A search of crystals of space group R32 for a chosen band gap

The question is which of 13 crystals of space group R32 has a band gap of 4.865 eV, within 0.200 eV. The band gap is calculated with r2SCAN in VASP, one candidate at a time. Earlier calculations give the mean nearest-neighbour distance of each candidate, as listed in the table below.

| candidate | mean nearest-neighbour distance (Å) |
|---|---|
| AlGaO3 | 1.89 |
| KBe2BBr2O3 | 1.84 |
| Mg3Zn3Se4O2 | 2.27 |
| BaSc2TiO6 | 1.98 |
| ZnSnO3 | 2.03 |
| HgPbO3 | 2.21 |
| LaYGa2O6 | 2.04 |
| SrSc2B2O7 | 1.61 |
| Ni3S2 | 2.23 |
| LaRu2BiO6 | 2.10 |
| SrAl2PbO6 | 1.98 |
| ZrNb5N6 | 2.22 |
| KBe2BCl2O3 | 1.78 |

The choice is guided by earlier results for crystals of space group R32, in which the band gap mostly falls as the mean nearest-neighbour distance rises.

The crystal Mg3Zn3Se4O2 comes first, and its band gap turns out to be 0.000 eV. As the result is too low, the search moves to a smaller mean nearest-neighbour distance and takes AlGaO3 (1.89 Å), which comes out at 4.909 eV. This result lies within the tolerance, and the crystal is the one sought.